The question was which of 12 crystals that contain oxygen comes to an elastic constant C11 of 225 GPa, within 9 GPa. I calculated the elastic constant C11 one candidate at a time with MACE-MPA-0 in MACE. Earlier calculations give the volume per atom for every candidate, and I have collected these in the following table.

```
candidate             volume per atom (Å³)
CaPt6PbO8 (Pm-3)                      12.7
Ba2TaPbO6 (P4/mmm)                    16.2
RbCa4AsO3 (P-6m2)                     25.0
Cu2SiGeO6 (R3)                         9.7
Li2BiSbO6 (R3)                        12.4
LuY2ScO6 (P3m1)                       13.0
Ba2TiSnO6 (Fm-3m)                     13.8
SnPb3O (Pm-3m)                        26.1
KLaHfO4 (P4/nmm)                      16.2
NaAu3O2 (P-3m1)                       22.5
K2La2Si3O10 (I4/mmm)                  12.0
LiHgAs3O6 (R3)                        19.7
```

Earlier results for crystals that contain oxygen show that those with a larger volume per atom mostly have a lower elastic constant C11, and I used this to guide the choice.

The first candidate was NaAu3O2, with an elastic constant C11 of 20 GPa.

Since the result was below the target, I moved to Cu2SiGeO6, with a smaller volume per atom of 9.7 Å³, and got 312 GPa.

A straight line through the last two results puts the target at a volume per atom of about 13.5 Å³. Of the crystals left, Ba2TiSnO6 comes nearest, at 13.8 Å³, and it gave 255 GPa.

Since the result was above the target, I moved to Ba2TaPbO6, with a larger volume per atom of 16.2 Å³, and got 228 GPa.

That matches 225 GPa, so this crystal is the one the search was after.